The question is which of 15 crystals that contain phosphorus has a mean nearest-neighbour distance of 3.2934 Å, within 0.0400 Å. The mean nearest-neighbour distance is calculated with AM05 in Quantum ESPRESSO, one candidate at a time.

Below is the mean atomic mass of each candidate, which is known in advance.

| candidate | structure | mean atomic mass (u) |
|---|---|---|
| B3PN2 | I-4m2 | 15 |
| Al2PN | R3m | 25 |
| Ca2PI | P3m1 | 60 |
| GaP | wurtzite | 50 |
| Ba2PI | R-3m | 108 |
| AlGaIn2AsP3 | Amm2 | 62 |
| Ga4SbAsP2 | P-42m | 67 |
| GaInBP3 | P3m1 | 48 |
| YPS4 | I-4 | 41 |
| Al2PN | P3m1 | 25 |
| GaP | zinc blende | 50 |
| ZnHgP | half-Heusler | 99 |
| KZnP | P-6m2 | 45 |
| Li2HfCoP2 | P-4m2 | 52 |
| BP | wurtzite | 21 |

Going by earlier results for crystals that contain phosphorus, those with a higher mean atomic mass mostly have a larger mean nearest-neighbour distance. This guides which one to try.

For GaInBP3, the first candidate, the calculation gives 2.2001 Å. Too low. Moving to a higher mean atomic mass, the next candidate is Ba2PI at 108 u, giving 3.3100 Å. So Ba2PI does it, giving 3.3100 Å, after two runs.